The question is which strain along [100] under uniaxial stress brings the transverse strain of CaCoO2 (P4/mmm) to -0.6 %, within 0.1 %. Runs with PBEsol in SIESTA 5.4.2 are used to find it. Only the settings -2, -1, +1 and +2 % are accessible in the calculations.

A first calculation is made at +1 %. It yields -0.3 %. The last result was too high. The correction follows from the fact that a crystal that is stretched in one direction usually shrinks across it. The next run was made at +2 %. This gave -0.6 %. This result lies within the tolerance, so the search ends here.